We look among 11 crystals that contain oxygen for one with a minimum direct gap of 4.9 eV, to within 0.1 eV. Each candidate is calculated separately with SCAN in GPAW. Structural relaxation was done separately, with HSE06, ahead of the calculations reported here. Each candidate's mean atomic mass is known beforehand and appears in the table below.

\begin{tabular}{lrr}
\hline
candidate & structure & mean atomic mass (u) \\
\hline
HfTiO4 & I4\_1md & 48.4 \\
GaCuO2 & R-3m & 41.3 \\
BaSnO3 & cubic perovskite & 60.8 \\
HfSiO4 & F-43m & 45.1 \\
WO3 & ReO3 type & 58.0 \\
Sr2TaAlO6 & Fm-3m & 47.9 \\
TiO2 & I4\_1/amd & 26.6 \\
SrBi2O6 & P-31m & 66.8 \\
TiSiO4 & F-43m & 23.3 \\
Ba4BiPO & I4mm & 115.0 \\
ZrSiO4 & F-43m & 30.6 \\
\hline
\end{tabular}

We rely on a trend seen earlier for crystals that contain oxygen: where the mean atomic mass is higher, the minimum direct gap is mostly smaller. This helps decide which candidate comes next.

We start with BaSnO3. It gives 2.1 eV. Since the value is too low, the next choice is TiSiO4, whose mean atomic mass of 23.3 u is lower. It yields 4.9 eV. This crystal falls within the tolerance of the target, so the search ends with it.